A crystal with a minimum direct gap of 3.5 eV, to within 0.1 eV, is to be found among 11 films that contain silicon. Each candidate is calculated in turn with PBEsol in VASP.

Values of the mean nearest-neighbour distance from earlier calculations are given below for all candidates.

```
candidate,crystal structure,film,mean nearest-neighbour distance (Å)
La2Si3N4O3(100),P-42_1m,11.7 Å,1.775
GaSiO3(10-10),P-31m,8.1 Å,1.739
Si2Ge2PN3O2(100),–,"10 Å, P at the surface",1.736
Si3N4(0001),–,"7 Å, N at the surface",1.681
MgSiP2(010),Pna2_1,8.1 Å,2.272
Mg2Si(111),antifluorite,14.6 Å,2.710
Si5S2O8(100),–,"10 Å, S at the surface",1.811
SiO2(001),P4_32_12,7.0 Å,1.585
Cu2SiSeS2(010),Imm2,11.0 Å,2.176
SiGeN2O(001),P2_1,14.4 Å,1.700
SiGe2Pb(11-20),P3m1,8.3 Å,2.469
```

Earlier results for films that contain silicon show that those with a larger mean nearest-neighbour distance mostly have a smaller minimum direct gap. This was used to guide the choice of candidates.

The calculation for the first candidate, MgSiP2(010), yields 1.6 eV.

Since the value is too low, a candidate with a smaller mean nearest-neighbour distance is chosen. Si3N4(0001) (1.681 Å) gives 1.9 eV.

The last value lies below the target. Moving to a smaller mean nearest-neighbour distance, SiO2(001) (1.585 Å) is calculated, and 3.6 eV is obtained.

The target of 3.5 eV is matched within the tolerance by this crystal, and the search was closed after three runs.